The question is which share of As replaced by P brings the electronic permittivity of AlAs (zinc blende) to 9.5, within 0.1. Calculations with PBE in VASP answer it. The set of possible settings is limited to 0, 25, 75 and 100 %.

Run one is at 75 %. It gives 8.5.

That is too low. The direction is not yet clear, so a second run follows at 0 %. It gives 9.5. The value falls inside the tolerance. The search took two runs in all.